Search among crystals of space group Cm for a set Debye temperature

There are 11 crystals of space group Cm. We need one with a Debye temperature of 533 K within 10 K. Each candidate is run separately with PET-OMat-S in UPET 0.3.1. From earlier calculations, the mean nearest-neighbour distance of every candidate is known. It is listed below.

\begin{tabular}{lr}
\hline
candidate & mean nearest-neighbour distance (Å) \\
\hline
Zn4Be2Te2Se3S & 2.3745 \\
Ta2W2Mo & 2.7677 \\
Ni3Sn2Bi2 & 2.6541 \\
Ti4TeSe2S5 & 2.4590 \\
Al3GaIn2Sb5As & 2.6577 \\
IrRuW2O10 & 1.9036 \\
ScAlIn2N4 & 2.0214 \\
AlIn4As5 & 2.6146 \\
Al4Ga4SbN7 & 1.9580 \\
YSc4B2N7 & 1.8737 \\
ZnIn2Te3Se & 2.6348 \\
\hline
\end{tabular}

In earlier results for crystals of space group Cm, mean nearest-neighbour distance and Debye temperature mostly move in opposite directions. A larger mean nearest-neighbour distance points to a lower Debye temperature. The next candidate is picked on that basis.

First candidate: ScAlIn2N4. Its Debye temperature is 468 K.

Too low, so we look for a smaller mean nearest-neighbour distance. YSc4B2N7 has 1.8737 Å. It gives 595 K.

The last two results, on a straight line, point to a mean nearest-neighbour distance of about 1.9458 Å. Al4Ga4SbN7 (1.9580 Å) is nearest and gives 535 K.

The target was 533 K. This crystal meets it, so the search stops.